**Screening crystals that contain aluminium for a chosen value of effective electron mass**

Among 10 crystals that contain aluminium, we look for one whose effective electron mass is 0.19 mₑ, allowing 0.02 mₑ. Each candidate's effective electron mass is calculated in turn using PBE in VASP.

The following table gives the band gap of every candidate, as found in earlier calculations.

```
candidate,band gap (eV)
Y3Al2InN6 (P3m1),1.19
AlB5P5N (P31m),0.48
GaAl3As4 (Pm),1.05
La2LuAl3O9 (Cmmm),3.33
SrZrAl2O6 (I-42m),2.85
AlH3O3 (P2_12_12_1),5.73
Al2In4AsP5 (Pm),0.79
SrAlInS4 (Ama2),2.74
MgZrAl2O6 (R32),3.74
LuAl2GaO6 (Cm),3.24
```

Since earlier results for crystals that contain aluminium show that a larger band gap mostly comes with a larger effective electron mass, we choose the next candidate with this in mind.

For the first candidate, MgZrAl2O6, the calculation gives 0.66 mₑ. The value is too high. A smaller band gap should help, so we take GaAl3As4, whose band gap is 1.05 eV, and obtain 0.10 mₑ. A linear estimate based on the last two results gives a band gap of about 1.48 eV, and Y3Al2InN6, with 1.19 eV, is closest among the remaining candidates. Its result is 0.19 mₑ. This is the crystal we were looking for, so the search ends here after three runs.